**Finding the biaxial strain in the (001) plane that gives ZrHfNbN3 (I4mm) the wanted volume per atom**

We're searching for the biaxial strain in the (001) plane that gives ZrHfNbN3 (I4mm) a volume per atom of 12.050 Å³, plus or minus 0.040 Å³, by running PET-MAD-S 1.6 in UPET 0.3.1 at several settings. We can only run the calculation at a fixed set of settings, namely 0, +1, +2 and +3 %.

At 0 %, the first calculation comes out at 11.594 Å³. The current value is too low. It is known that stretching a crystal usually gives it more volume. Following that, the next setting is +1 %, with a result of 11.780 Å³. A linear estimate from the last two points puts the target near +2.5 %. So we go to +2 %, the closest available setting, and get 11.967 Å³. The last step helped but didn't get us there, so we push on to +3 %, which gives 12.156 Å³. Neither +2 % nor +3 % gives a result within the tolerance of the goal, even though 12.050 Å³ lies between them and they are neighbours. The closer one is +2 %, which gives 11.967 Å³. Interpolating linearly between the two results, we would expect to reach the target at about +2.4 %.

The table below gathers the runs we just walked through, listed in the order they were done.

| strain (%) | volume per atom (Å³) |
|---|---|
| 0 | 11.594 |
| 1 | 11.780 |
| 2 | 11.967 |
| 3 | 12.156 |